For ScInO3 (R3c), which biaxial strain in the (0001) plane gives a band gap of 2.937 eV? A result within 0.020 eV counts. We find out with PBEsol in GPAW. Pick from -2.4, -1.2, 0, +1.2 and +2.4 %. Those are the only settings we can run.

The first run, at 0 %, gives 2.871 eV. The result is too low. To see which way to go, we need a second run. At +1.2 % we get 2.787 eV.

Using a straight line through the last two runs, we expect the target near -0.9 %. The closest setting is -1.2 %, and it gives 2.939 eV. This is close enough to the target of 2.937 eV, and we stop after three runs.